Goal: a density of 9.88 g/cm³ (tolerance 0.01 g/cm³) for Ni3PdPt4Si8 (Pm), by adjusting the biaxial strain in the (001) plane. Method: LDA in VASP. In this setup, runs are possible only at -2.4, -1.6, -0.8 and 0 %.

I started at -0.8 % and obtained 9.96 g/cm³. The last value was too high. Because stretching a crystal usually lowers its density, I chose 0 % for the next run, and it gave 9.88 g/cm³. The result lies within the tolerance of the target, so no further runs are needed.